Calculations with PBEsol, performed in the unnamed code, are used to determine the strain along [0001] under uniaxial stress at which the volume per atom of CoNi3Si4 (R3) equals 10.964 Å³ to within 0.006 Å³. Within this study, a crystal can be evaluated at -1, 0, +1 and +2 % only.

The search begins at +2 %, where the result is 11.000 Å³. So far the value is too high. It is known that stretching a crystal usually gives it more volume. The search therefore moves to 0 %, and the result is 10.921 Å³. Drawing a straight line through the two most recent points, one expects the target at roughly +1.1 %. The run at +1 %, the nearest available setting, gives 10.960 Å³. This is within the tolerance around the target, and no further runs are needed. The search required three runs in total.

The table that follows lists each of the runs described above, ordered as they were performed.

```
strain (%)	volume per atom (Å³)
2	11.000
0	10.921
1	10.960
```